A target band gap of 0.45 eV for YScAlN3 (C2/m), within 0.01 eV, is approached by varying the strain along [001] under uniaxial stress, with each run computed using PBE in VASP 6.6.1. No settings other than -1.2, 0, +1.2 and +2.4 % were available for the calculations.

The search is started at +2.4 %, where 0.50 eV is obtained. The value from the first run at an extreme setting was found to be too high, which left settings on one side only. 0 % was taken next and gave 0.42 eV.

From a straight line through the two most recent results, the target is expected at about +0.9 %. At +1.2 %, the nearest available setting, 0.46 eV is obtained. This result is within the tolerance, so the search was concluded.